This study identifies, by calculation, the thickness of a film with (110) faces required for the electron affinity of CuInS2 (I-42d) to equal 4.132 eV within 0.020 eV. All runs use r2SCAN as implemented in GPAW. The settings considered here are limited to 3.9, 5.8, 7.8 and 9.7 Å.

The search begins at 7.8 Å, where the value is 4.258 eV.

This exceeds the target, and a single run does not indicate the direction of change, so a second run is performed at 3.9 Å, giving 3.828 eV.

The runs at 3.9 Å and 7.8 Å lie on either side of the target, so 5.8 Å is tried next and yields 4.133 eV.

The result agrees with 4.132 eV to within the tolerance, so the search ends here, after three runs in total.

The runs described above are listed below in the order in which they were carried out.

| thickness (Å) | electron affinity (eV) |
|---|---|
| 7.8 | 4.258 |
| 3.9 | 3.828 |
| 5.8 | 4.133 |